Finding a target minimum direct gap among crystals that contain phosphorus

The task here is to find, among 11 crystals that contain phosphorus, a crystal whose minimum direct gap is 0.64 eV within 0.09 eV. Each candidate is calculated in turn with revPBE in GPAW. The geometries entering these calculations come from an earlier relaxation with PBEsol. For every candidate we already know the mean atomic mass, as given in the following table.

| candidate | structure | mean atomic mass (u) |
|---|---|---|
| AlGaSbP | Pmm2 | 62.36 |
| Ga2In2As3P | P3m1 | 78.10 |
| AlGa2InP4 | Cm | 50.64 |
| GaInAsP | Cm | 72.61 |
| Ga6SbAsP4 | Pm | 61.58 |
| Ga3As2P | P6_3mc | 65.00 |
| Al3AsP2 | P3m1 | 36.30 |
| Ga7As3P4 | Cm | 59.77 |
| MgSiP2 | I-42d | 28.58 |
| In2AsP | P3m1 | 83.88 |
| SiP2O7 | P2_1/c | 20.20 |

The search is guided by a trend seen in earlier results for crystals that contain phosphorus, namely that those with a higher mean atomic mass mostly have a smaller minimum direct gap.

1. For Al3AsP2, the first candidate, the calculation yields 2.51 eV.
2. Since the value is too high, we choose Ga6SbAsP4, which has a higher mean atomic mass of 61.58 u. The calculation yields 0.61 eV.

The result agrees with the target within the tolerance, so the search ends with this crystal.